**Selection from crystals that contain rhodium by net spin moment per atom outside the frozen 4f shells**

To identify which of 12 crystals that contain rhodium reaches a net spin moment per atom outside the frozen 4f shells of 0.82 μB within 0.06 μB, the net spin moment per atom outside the frozen 4f shells is calculated candidate by candidate with PBE+U as implemented in VASP 6.6.1. As a starting point, the volume per atom of each candidate, as determined in earlier calculations, is shown below.

```
candidate      structure  volume per atom (Å³)
NdGdCd2Rh2          Pnma                  22.1
Eu3Dy2Rh3       P6_3/mcm                  25.6
Eu4ErAl18Rh6       F-43m                  19.9
Eu2HoRh2Ge3         Cmcm                  22.4
Pr2MnRhO6         P2_1/c                  12.6
Nd2MnRhO6         P2_1/c                  12.4
Gd2Tm3Pd2Rh4        Pbam                  20.3
Eu2ErRh2Ge2         Pbcm                  22.5
Gd3Dy10Cu7Rh4        R3m                  22.9
Sm2MnRhO6         P2_1/c                  12.1
Gd2ErRh13C2       P6/mmm                  15.8
Eu3Ho5Cd2Rh2       F-43m                  28.2
```

In earlier results for crystals that contain rhodium, crystals with a larger volume per atom were mostly found to have a larger net spin moment per atom outside the frozen 4f shells, and this was taken into account in choosing the next candidate.

1. Calculation of Nd2MnRhO6 as the first candidate yields 0.40 μB.
2. This result is too low, so a crystal with a larger volume per atom is taken next: Gd2ErRh13C2, with a volume per atom of 15.8 Å³. It gives 0.81 μB.

This crystal meets the target within the tolerance and is thus the one being looked for.